# Which of the point defects in crystals that contain antimony has the wanted substitution energy

The question is which of 12 point defects in crystals that contain antimony has a substitution energy of 0.6 eV, within 0.1 eV. The substitution energy is calculated with LDA in CP2K, one candidate at a time.

Previous calculations provide the distance to the site's neighbours for all candidates, as follows:

| candidate | crystal structure | defect | mean distance to neighbours (Å) |
|---|---|---|---|
| Bi2Sb4Te9 | P-1 | Se-doped, cell of 30 atoms | 2.8525 |
| Sb4Te5Se | R3m | P-doped, cell of 40 atoms | 2.6942 |
| GeSb2Te4 | R-3m | Ga-doped, cell of 28 atoms | 2.8952 |
| Al3BiSbAs | P3m1 | Zn-doped, cell of 24 atoms | 2.5370 |
| Sb | R-3m | Al-doped, cell of 32 atoms | 2.9699 |
| In3SbAsP | Pm | Si-doped, cell of 24 atoms | 2.5346 |
| PbSb2Te4 | R-3m | Br-doped, cell of 28 atoms | 3.0423 |
| GeSb2Te2Se2 | R3m | Al-doped, cell of 28 atoms | 2.7946 |
| Ga3InSb2As2 | P3m1 | Al-doped, +1.6% biaxial strain in the (0001) plane, cell of 32 atoms | 2.6107 |
| BiSbTeSe2 | Cm | S-doped, cell of 30 atoms | 2.7339 |
| Al5InSb6 | Pm | Ge-doped, cell of 24 atoms | 2.4659 |
| Ge4Sb2Te7 | R-3m | Bi-doped, cell of 52 atoms | 2.9175 |

In earlier results for point defects in crystals that contain antimony, the substitution energy was mostly lower where the distance to the site's neighbours was larger. I took this as the guide for the search.

1. I started with Ga-doped GeSb2Te4. Its substitution energy comes out as -0.3 eV.
2. Since the value is too low, the next choice is Al-doped Ga3InSb2As2, whose distance to the site's neighbours is smaller at 2.6107 Å. The result is -0.3 eV.
3. The result is below the target, so I took Ge-doped Al5InSb6, with a smaller distance to the site's neighbours of 2.4659 Å. It gives 0.9 eV.
4. A linear estimate through the last two results puts the distance to the site's neighbours at about 2.5021 Å. The nearest remaining crystal, Si-doped In3SbAsP at 2.5346 Å, gives 1.2 eV.
5. Contrary to expectation from distance to the site's neighbours, the result for Si-doped In3SbAsP lies further from the target. The search continues with another candidate. Since the value is too high, the next choice is Zn-doped Al3BiSbAs, whose distance to the site's neighbours is larger at 2.5370 Å. The result is 0.6 eV.

This crystal is the one being sought, so the search ends after five runs.